### Searching among crystals of space group P3m1 that contain nitrogen for a chosen formation energy

We search 10 crystals of space group P3m1 that contain nitrogen for one with a formation energy of -1.18 eV/atom, give or take 0.03 eV/atom, running PBEsol in VASP 6.6.1 for one candidate at a time.

Earlier calculations give the volume per atom for each candidate, listed in the table below.

```
candidate   volume per atom (Å³)
GaBAsN                    12.709
Ti4WCN4                    9.819
Ta2Nb2C3N                 10.832
AlB5N6                     6.610
AlGa5PN5                  12.435
TaV2CN2                    9.401
ZrHfSi4N6                 10.400
Ti2Nb3CrN6                 9.755
NbCrCN                     9.481
TaRuN2                    12.232
```

Earlier results for crystals of space group P3m1 that contain nitrogen show that those with a larger volume per atom mostly have a higher formation energy. This guides the choice of candidates. We start with TaRuN2 and get -0.38 eV/atom. Above target, so a smaller volume per atom is next: TaV2CN2 (9.401 Å³) gives -0.94 eV/atom. That is too high, so we move to a crystal with a smaller volume per atom: AlB5N6, at 6.610 Å³. It gives -1.17 eV/atom. That matches -1.18 eV/atom, and the search ends with this crystal after three runs.